Which of 11 crystals of four elements has a band gap of 2.97 eV, within 0.20 eV? I calculate the band gap one candidate at a time with G0W0@PBE in VASP 6.6.1. The crystal structures were relaxed beforehand with PBEsol. The mean atomic mass is already known for each candidate, as listed below.

| candidate | mean atomic mass (u) |
|---|---|
| Mg2SiGeN4 (I-4) | 25.67 |
| Ga2SiGeO7 (Cm) | 32.01 |
| K3Li3AsP (R3m) | 30.50 |
| NaYGe2O6 (P4/mmm) | 35.31 |
| Sc2GaInN4 (Pmmm) | 41.31 |
| Sc3AlIn2N6 (Pmm2) | 39.63 |
| Ca2ZrTiO6 (Fm-3m) | 31.52 |
| KLiH2Se2 (P-4m2) | 34.33 |
| Al4Bi2SbP (Pmm2) | 84.83 |
| GePbSeS (R3m) | 97.72 |
| Zr2AuIrSn2 (R3m) | 134.84 |

I rely on a trend from earlier results for crystals of four elements: those whose mean atomic mass is higher mostly have a band gap that is smaller. My first run is for Sc2GaInN4. The band gap is 0.78 eV. Below the target, so the next candidate should have a lower mean atomic mass. Mg2SiGeN4, at 25.67 u, gives 4.83 eV. A linear estimate places the target at about 32.85 u in mean atomic mass. Among the remaining crystals, Ga2SiGeO7 (32.01 u) is nearest. Its result is 5.12 eV. Against the rule of thumb, Ga2SiGeO7 moved the value away from the target. The mean atomic mass does not decide everything. Since the result was too high, we chose Sc3AlIn2N6, with a higher mean atomic mass (39.63 u). Its result was 2.32 eV. Drawing a straight line through the last two points, I expect the target at a mean atomic mass of roughly 37.86 u. I pick NaYGe2O6 (35.31 u) and get 2.96 eV. This is the crystal I was looking for, so the search ends here.